Here the aim is to adjust the thickness of a film with (001) faces until the density of states near the Fermi level of VNi2 (Immm) comes within 0.040 states/eV per atom of 1.400 states/eV per atom. Each run is a calculation with PW91 in FLEUR MaX-R8.1. It should be mentioned that the crystal structures were taken from an earlier relaxation with PBEsol. The calculations can be carried out only at the following settings: 3.8, 7.5, 11.3 and 15 Å.

To begin with, we try 11.3 Å, and the result is 1.200 states/eV per atom.

We are below the target, and from one result we cannot yet tell the direction. We therefore calculate at 7.5 Å as well, with the result 1.415 states/eV per atom.

With this result the target is met within the tolerance. In total the search required two runs.